Progress on matching a set mean nearest-neighbour distance among crystals of space group Amm2

Which of 11 crystals of space group Amm2 has a mean nearest-neighbour distance of 2.729 Å, within 0.040 Å? To answer this, we calculated the mean nearest-neighbour distance of the candidates one at a time, with LDA in CP2K 2026.2. The mean atomic mass of every candidate is already known and is listed in the table below.

| candidate | mean atomic mass (u) |
|---|---|
| Al2Ga2AsP3 | 45.2 |
| AlGaIn2As4 | 78.3 |
| Mn5FeGe2 | 59.5 |
| Y4Mg2Ni2CuAg | 69.3 |
| Al8As5P3 | 42.7 |
| KScSn2O6 | 41.7 |
| GaIn3P4 | 67.3 |
| Al3B3SbN5 | 25.4 |
| ScGaB2N4 | 24.0 |
| Zr2GaBi | 115.3 |
| Si5GeSn2 | 56.3 |

Since earlier work on crystals of space group Amm2 found that a higher mean atomic mass usually accompanies a larger mean nearest-neighbour distance, the candidates were chosen with this in mind.

The first candidate was Al8As5P3, whose mean nearest-neighbour distance came out as 2.386 Å. Since the value lay below the target, the next candidate was GaIn3P4, which has a higher mean atomic mass of 67.3 u, and its calculation returned 2.437 Å. As that fell short of the target, AlGaIn2As4 followed, a crystal with a higher mean atomic mass (78.3 u), and it gave 2.492 Å. That was lower than wanted, so the search continued with Zr2GaBi, which has a higher mean atomic mass at 115.3 u. Its result was 2.723 Å. With this result the sought crystal had been found, and no further candidates were examined.